Calculations with PBEsol+D3(BJ)-ATM in the unnamed code are used to find which of 11 crystals that contain magnesium has a minimum direct gap of 3.30 eV to within 0.10 eV, treating one candidate at a time. The following table gives, for each candidate, the volume per atom taken from earlier calculations.

| candidate | volume per atom (Å³) |
|---|---|
| MgBr2 (rutile) | 25.39 |
| CaMg2Sb2 (P-3m1) | 26.61 |
| MgS (rock salt) | 16.85 |
| MgF2 (rutile) | 10.82 |
| Mg4TeSe3 (Pm-3m) | 20.94 |
| NaMgAs (P4/nmm) | 21.63 |
| NaMgP (P4/nmm) | 20.16 |
| MgCl2 (rutile) | 21.02 |
| CaMg2Bi2 (P-3m1) | 28.19 |
| MgH2 (rutile) | 9.75 |
| MgSiAs2 (I-42d) | 22.65 |

The choice of the next candidate is guided by earlier results for crystals that contain magnesium, in which a larger volume per atom is mostly accompanied by a smaller minimum direct gap.

The first calculation concerns MgCl2. Its minimum direct gap comes out at 4.70 eV. This is above the target, so a crystal with a larger volume per atom is taken next. The choice is MgBr2, whose volume per atom is 25.39 Å³, and it gives 3.23 eV. The result matches the target of 3.30 eV within the tolerance, so this crystal is the one sought, found after two runs.